## Tuning the mean nearest-neighbour distance of GaIn5As3N3 (P3m1) by means of the pressure

For GaIn5As3N3 (P3m1), we look for the pressure giving a mean nearest-neighbour distance of 2.449 Å, accepting results within 0.005 Å. The calculations use r2SCAN in VASP. The workflow supports runs at the following settings only: 0, 5, 10 and 20 GPa.

We start at 0 GPa, which gives 2.504 Å. Because pressure usually brings the atoms closer together and the current value is too high, the workflow selects 5 GPa as the next setting. It returns 2.474 Å. A straight line through the last two runs reaches the target at about 9.2 GPa. The nearest available setting is 10 GPa, which gives 2.446 Å. This lies within the tolerance, so the search ends.